We want the biaxial strain in its plane at which SnPbO2 (single layer) has a maximum zone-centre phonon frequency without LO shift of 440.0 cm⁻¹, to within 2.0 cm⁻¹. To find it we run PBE in VASP at several settings. Only 0, +1, +2 and +4 % are available as settings for a run.

Our first setting is 0 %. It gives 479.1 cm⁻¹.
Because the first run already used an extreme setting and its value was too high, the search can only move in one direction. We tried +2 % next, which gives 459.3 cm⁻¹.
The linear estimate from the two latest results is about +3.9 %. At +4 %, the nearest available setting, the result is 438.8 cm⁻¹.
The result lies within the tolerance, and we stop the search at this point.

To keep the record complete, every run described above appears in the table below, earliest first.

| strain (%) | max. phonon at Γ, no LO shift (cm⁻¹) |
|---|---|
| 0 | 479.1 |
| 2 | 459.3 |
| 4 | 438.8 |